Target: band gap of GeSnSeS (Pm) at 1.489 eV ± 0.040 eV. Variable: biaxial strain in the (001) plane. Method HSE06@PBE, program GPAW. Relaxation was done separately, with r2SCAN+rVV10. Runs are available only at -1.5, 0, +1.5 and +3 %.

Start at 0 %. Result: 1.036 eV.

Too low. One run does not show the direction, so a second run at -1.5 %: 0.768 eV.

A line through the last two results gives about +2.5 %. Nearest setting is +3 %, result 1.482 eV.

The result is close enough to 1.489 eV. Search ends.